**How the biaxial strain in the (0001) plane can be chosen to give SiGe2Sn (R3m) a required mean nearest-neighbour distance**

Here the aim is to adjust the biaxial strain in the (0001) plane until the mean nearest-neighbour distance of SiGe2Sn (R3m) comes within 0.002 Å of 2.497 Å. Each run is a calculation with SevenNet-l3i5 in SevenNet 0.13.0. The available settings are limited to -3, -1.5, 0, +1.5 and +3 %, and the answer must be sought among these.

We begin at +3 % and obtain 2.506 Å. The value so far is too high. We know that stretching a crystal usually moves its atoms apart, so the next setting to try is 0 %. It gives 2.487 Å.

The last two runs define a straight line, which crosses the target at approximately +1.6 %. At the nearest available setting, +1.5 %, we obtain 2.496 Å. The result meets the target of 2.497 Å within the tolerance, and no further runs are needed.